At which biaxial strain in the (010) plane does the volume per atom of Sc3CoB2C2 (Imm2) reach 11.518 Å³, within 0.010 Å³? We answer this with calculations using PBEsol in VASP 6.6.1. Only a fixed set of settings is available. These are -1, -0.5, 0, +0.5 and +1 %.

We begin with 0 %. This gives 11.645 Å³.

Our value is too high. It is known that stretching a crystal usually gives it more volume. This points to -1 % as the next setting. With -1 %, the value is 11.516 Å³.

This value is close enough to the target. No further runs are needed.

An interpolation between the runs puts exactly 11.518 Å³ at about -0.984 %.